Search among 11 crystals that contain magnesium for a band gap of 2.7 eV, within 0.1 eV. Each band gap is calculated separately, with PBE+D3(BJ) in GPAW. Below is the formation energy for each candidate, taken from earlier calculations.

| candidate | formation energy (eV/atom) |
|---|---|
| Mg2PbIBr5 (Pm) | -1.44 |
| MgPbI2O2 (Pmm2) | -1.25 |
| Mg2Cd2TeSe3 (Cm) | -0.80 |
| MgAlSe2I (P2/m) | -0.76 |
| MgCuPCl (R3m) | -0.68 |
| Mg2PI (R3m) | -0.70 |
| MgSnTe2 (P-6m2) | -0.29 |
| Mg2CdHgI8 (Pm) | -1.01 |
| Mg2PBr (R3m) | -0.80 |
| Mg2SnPbO4 (I4mm) | -1.72 |
| MgCdCl4 (C2/m) | -1.60 |

Among crystals that contain magnesium, earlier results link the two properties. When the formation energy is higher, the band gap is mostly smaller. The choice follows this.

The first candidate is Mg2Cd2TeSe3. Its band gap comes out at 1.2 eV.

The value falls short. The choice moves to a lower formation energy: Mg2PbIBr5, at -1.44 eV/atom. It gives 2.7 eV.

The result is within the tolerance. The search ends with this crystal.